### Tuning the strain normal to the plane of LaFePtGe2 (I-4m2) by biaxial strain in the (001) plane

The aim is to find the biaxial strain in the (001) plane at which LaFePtGe2 (I-4m2) has a strain normal to the plane of −2.9 %, within 0.3 %. Method: PBE in GPAW. Runs are possible only at the following settings: -3, -1.5, +1.5 and +3 %.

The search starts at −3 %, with a result of 3.7 %. So far the result is too high. Because a crystal that is stretched in a plane usually gets thinner across it, the search moves to +1.5 %, which gives −1.5 %. A straight line through the two latest runs points to about +2.7 %. The run at +3 %, closest to it, gives −2.8 %. That result is close enough to −2.9 %. The search stops after three runs.

Below are the runs in sequence, as described above.

```
strain (%)  normal strain (%)
−3                        3.7
1.5                      −1.5
3                        −2.8
```